### Films with (10-11) faces screened by surface energy

The task: among 12 films with (10-11) faces, find one whose surface energy is 1.8 J/m², within 0.1 J/m². We run PBEsol in GPAW 26.7.0 for one crystal at a time. Earlier calculations give the mean nearest-neighbour distance of each candidate. Here they are.

| candidate | crystal structure | film | mean nearest-neighbour distance (Å) |
|---|---|---|---|
| Te(10-11) | P3_121 | 11.6 Å | 2.7979 |
| Ta2NbC3(10-11) | P-62m | 10.0 Å | 2.0774 |
| AlB2(10-11) | P6/mmm | 10.2 Å | 1.8975 |
| MgGeO3(10-11) | R-3 | 8.2 Å | 1.8672 |
| Al2S3(10-11) | R-3c | 7.5 Å | 2.3460 |
| B6As(10-11) | R-3m | 9.7 Å | 1.7684 |
| Y2TeO6(10-11) | R-3 | 9.8 Å | 1.9668 |
| CaCd2Sb2(10-11) | P-3m1 | 10.6 Å | 2.8669 |
| Ba2P(10-11) | R-3m | 3.9 Å | 3.0245 |
| Al(10-11) | hcp | 10.9 Å | 2.8282 |
| BaCd2Sb2(10-11) | P-3m1 | 7.3 Å | 2.9101 |
| Sc(10-11) | hcp | 5.0 Å | 3.0188 |

We can lean on earlier results for films with (10-11) faces. In those, crystals with a larger mean nearest-neighbour distance mostly had a lower surface energy. The choice follows this trend.

The first candidate is Y2TeO6(10-11). Its surface energy comes out as 0.8 J/m². Too low. The next candidate should have a smaller mean nearest-neighbour distance. We choose B6As(10-11), whose mean nearest-neighbour distance is 1.7684 Å, and get 2.8 J/m². The linear estimate from the last two results is a mean nearest-neighbour distance of about 1.8676 Å. MgGeO3(10-11), at 1.8672 Å, is the nearest one left. Its result is 1.8 J/m². So the search ends here, after three runs. This is the crystal we wanted.